Goal: find the pressure at which the lattice parameter a of ReSeO6 (P6/mmm) equals 7.2043 Å to within 0.0040 Å. Method: SevenNet-l3i5 calculations in SevenNet. The available settings are 0, 1.5, 3 and 4.5 GPa. Values between them cannot be run.

We start at 0 GPa. The result is 7.2343 Å. The next run uses 1.5 GPa and gives 7.2033 Å. This choice follows from two facts: the value so far is too high, and pressure usually shortens the lattice parameters. The value is close enough to the target of 7.2043 Å, so no further run is needed.